### Point defects in crystals that contain sulfur: screening for a given change in volume per atom

Which of these 11 point defects in crystals that contain sulfur has a change in volume per atom of -3.766 %, within 0.100 %? I calculated the change in volume per atom with SevenNet-l3i5+D3(BJ) in SevenNet, one candidate at a time. I collected the distance to the site's neighbours of the candidates from earlier calculations in this table:

```
candidate,crystal structure,defect,mean distance to neighbours (Å)
In4Se3S,P3m1,16.7% Br,2.9286
Li2CdSnS4,Pmn2_1,"Cl-doped, cell of 32 atoms",2.5894
Ga2TeS2,I4_1md,"Zn-doped, cell of 30 atoms",2.4441
Cu2ZnSnS4,I-42m,"Mn-doped, cell of 32 atoms",2.3635
Sb2Te2S,R3m,"Br-doped, cell of 35 atoms",3.0731
Mg3SeS2,P3m1,"Au-doped, cell of 24 atoms",2.5934
GaIn3Se3S,P3m1,"Te-doped, cell of 32 atoms",2.8176
Ag3SbS3,R3c,"Si-doped, cell of 28 atoms",2.1648
W2Mo2Se3S5,P3m1,"Cl-doped, cell of 36 atoms",2.4917
SbSI,Pnma,"Si-doped, cell of 24 atoms",2.1839
In2SeS,P-6m2,12.5% P,2.5060
```

Among point defects in crystals that contain sulfur, a larger distance to the site's neighbours has mostly gone with a larger change in volume per atom in earlier results, so I let that guide which candidate to try.

I began with Zn-doped Ga2TeS2 and got 0.191 %.

Since the result is above the target, I picked Si-doped SbSI, with a smaller distance to the site's neighbours of 2.1839 Å. Its result is -0.090 %.

To bring the value down I chose Si-doped Ag3SbS3, with a smaller distance to the site's neighbours (2.1648 Å). It gives -3.760 %.

Si-doped Ag3SbS3, at -3.760 %, meets the target.